Control of volume per atom in Si3N4 (Fd-3m) by biaxial strain in the (001) plane

For Si3N4 (Fd-3m), we seek the biaxial strain in the (001) plane that yields a volume per atom of 8.448 Å³ to within 0.020 Å³, by means of PBEsol calculations in the unnamed plane-wave code. No settings other than -1.5, -0.75, 0, +0.75 and +1.5 % were included in the calculations.

At -0.75 %, the first run returns 8.213 Å³. The present value is too low. Because stretching a crystal usually gives it more volume, the appropriate next setting is +0.75 %, and this yields 8.371 Å³. The last two runs, joined by a straight line, indicate a setting of about +1.48 %. The nearest available choice is +1.5 %, returning 8.450 Å³. Agreement with 8.448 Å³ is thus achieved within the tolerance, concluding the search after three runs.

The runs described above are listed below in the order in which they were carried out.

| strain (%) | volume per atom (Å³) |
|---|---|
| -0.75 | 8.213 |
| 0.75 | 8.371 |
| 1.5 | 8.450 |